The task is to find the pressure at which Fe7NiB4 (Amm2) has a volume per atom of 8.98 Å³, within 0.02 Å³. For this, calculations are made with PBE in the unnamed code. Calculations can be run only at the following settings: 0, 2.5, 5 and 10 GPa.

First, the calculation is run at 10 GPa, giving 8.63 Å³.

The result obtained so far is too low. This can be corrected by using the fact that pressure lowers the volume per atom. On that basis 2.5 GPa is chosen, giving 8.89 Å³.

By a linear estimate through the last two points, about −0.1 GPa would be needed. The run is therefore made at 0 GPa, the nearest available setting, and gives 8.98 Å³.

The target is therefore met within the tolerance, and the search ends here after three runs.